Which of 10 crystals of space group R3m reaches a volume per atom of 8.968 Å³, within 0.700 Å³? To answer this, the volume per atom is calculated with PBE in the unnamed plane-wave code, one candidate after another.

Each candidate's mean atomic mass is available beforehand and is given in the following table.

| candidate | mean atomic mass (u) |
|---|---|
| InAuSb2 | 138.8 |
| AlGaAsN | 46.4 |
| GaInSbP | 84.3 |
| Zn4CdHg3Se8 | 100.5 |
| VBC2 | 21.4 |
| TiAlWC | 67.7 |
| TiSi8SnC10 | 25.6 |
| TiNb4CN4 | 48.8 |
| V4SeS7 | 42.3 |
| Fe2Co3Pt3 | 109.2 |

For crystals of space group R3m, earlier results indicate that a higher mean atomic mass mostly comes with a larger volume per atom. This relation is used to direct the search.

1. The first candidate is TiNb4CN4, and its volume per atom is calculated to be 10.685 Å³.
2. The result lies above the target, so the next candidate should have a lower mean atomic mass. This is V4SeS7, whose mean atomic mass is 42.3 u, and it yields 18.066 Å³.
3. The result for V4SeS7 moved away from the target, contrary to the rule of thumb, which shows that the mean atomic mass is not all that counts. The search nevertheless continues. With the value too high, the next choice is VBC2, which has a lower mean atomic mass of 21.4 u and gives 8.979 Å³.

The search therefore ends with this crystal, which matches the target of 8.968 Å³ after three runs.